To find the biaxial strain in the (10-10) plane that brings the volume per atom of SiGe (wurtzite) to 22.2 Å³ within 0.1 Å³, runs with PET-OMat-S in UPET are made at several settings. Runs could be performed at 0, +0.8, +1.6 and +2.4 % and at no other settings.

Starting at +2.4 %, the value obtained is 22.8 Å³.

Here the value was too high, and stretching a crystal usually gives it more volume. The next setting chosen on that basis was +0.8 %, giving 22.2 Å³.

Since this is within the tolerance of the target value, the search was complete after two runs.